The task is to find, among 11 crystals of four elements, one with a mean nearest-neighbour distance of 1.97 Å within 0.04 Å. Each candidate is calculated in turn with r2SCAN in VASP.

Known in advance is the mean atomic mass of every candidate:

```json
[
  {"candidate": "MnFeNi4Pt2 (Pmmm)", "mean atomic mass (u)": 92},
  {"candidate": "ScAlCd4O7 (P6_3/mmc)", "mean atomic mass (u)": 49},
  {"candidate": "LiInAuSn (F-43m)", "mean atomic mass (u)": 109},
  {"candidate": "Ca2Mg4Bi3Sb (P3m1)", "mean atomic mass (u)": 93},
  {"candidate": "Ti3Al2Mo3C4 (P-3m1)", "mean atomic mass (u)": 44},
  {"candidate": "BaHfSb2O8 (P-3m1)", "mean atomic mass (u)": 57},
  {"candidate": "AlIn3As3P (P3m1)", "mean atomic mass (u)": 78},
  {"candidate": "Zn2CdHg3Se6 (P3m1)", "mean atomic mass (u)": 110},
  {"candidate": "Mg2HfGeO6 (R3)", "mean atomic mass (u)": 40},
  {"candidate": "Al2GaIn3Sb6 (P31m)", "mean atomic mass (u)": 100},
  {"candidate": "Fe4NiCu2Pt (Amm2)", "mean atomic mass (u)": 76}
]
```

Earlier results for crystals of four elements show that those with a higher mean atomic mass mostly have a larger mean nearest-neighbour distance. This guides the choice of the next candidate.

Starting with Fe4NiCu2Pt, the result is 2.52 Å. That is too high, so a crystal with a lower mean atomic mass comes next: Mg2HfGeO6, with a mean atomic mass of 40 u. It gives 1.95 Å. Since this result meets the target within the tolerance, this crystal is the answer.